Among 13 films that contain selenium, one with an electron affinity of 3.80 eV, within 0.06 eV, was sought. Each candidate was calculated in turn with PBE in CP2K. Before these calculations, all structures were relaxed with LDA.

Values of the band gap were available from earlier calculations for all candidates. They are collected in the table below.

| candidate | crystal structure | film | band gap (eV) |
|---|---|---|---|
| K2Se(111) | antifluorite | 12.9 Å | 2.1 |
| GaCuSe2(110) | I-42d | 3.9 Å | 1.9 |
| PdPtSe2S2(010) | P2_1/c | 5.6 Å | 0.3 |
| Cd3Te2Se(11-20) | P3m1 | 6.7 Å | 1.7 |
| ZnSe(110) | zinc blende | 5.9 Å | 1.9 |
| LiSbSe2(010) | Cm | 5.6 Å | 0.2 |
| TlSe(101) | I4/mcm | 5.2 Å | 0.7 |
| ZnCdTeSe(11-20) | R3m | 10.5 Å | 1.3 |
| Sc2SeS2(100) | I-4m2 | 7.5 Å | 0.4 |
| Zn5Se2S3(11-20) | R3m | 7.6 Å | 2.5 |
| MgSnSeS(11-20) | R3m | 7.8 Å | 1.3 |
| Mg2SeS(11-20) | R3m | 10.1 Å | 2.9 |
| Pt3Se4S2(010) | Cm | 3.7 Å | 0.2 |

In earlier results for films that contain selenium, those with a larger band gap mostly had a smaller electron affinity, and this trend guided the search.

MgSnSeS(11-20) was taken as the first candidate. Its electron affinity was 3.48 eV. To raise the value, a smaller band gap was needed. TlSe(101), with a band gap of 0.7 eV, came next and gave 3.81 eV. This crystal met the target of 3.80 eV and was therefore the one sought.